Among 14 single layers, we look for a minimum direct gap of 2.58 eV, within 0.07 eV. Calculations with PBE+D3(BJ) in VASP 6.6.1 handle one candidate at a time.

Earlier calculations already give the mean nearest-neighbour distance of each candidate. The table below lists them.

| candidate | mean nearest-neighbour distance (Å) |
|---|---|
| MgCl2 | 2.505 |
| SiSnCS | 2.011 |
| InSbTe2S | 2.846 |
| BiAsTeSe2 | 2.799 |
| ZnSn7O8 | 2.152 |
| As2S3 | 2.284 |
| ZrHf2TiBr4N4 | 2.273 |
| CuTeBr | 2.507 |
| ZrHfS4 | 2.544 |
| As4P3Br3 | 2.496 |
| TeSeO6 | 1.862 |
| TiPI | 2.566 |
| ZrPtSe2S2 | 2.482 |
| ZrHf3Se7S | 2.630 |

In earlier results for single layers, those with a larger mean nearest-neighbour distance mostly had a smaller minimum direct gap. This rule shapes which candidate comes next.

We start with ZrHf2TiBr4N4. The calculation gives 1.41 eV. This is below the target. A candidate with a smaller mean nearest-neighbour distance should help, and SiSnCS has one, at 2.011 Å. Its result is 1.12 eV. Against expectation, the result for SiSnCS drifts away from the target. So the mean nearest-neighbour distance is only part of the picture. The search carries on. Since the value lies below the target, I choose a crystal with a smaller mean nearest-neighbour distance. This is TeSeO6 (1.862 Å), which gives 2.56 eV. The result falls within the tolerance. This is the crystal the search set out to find.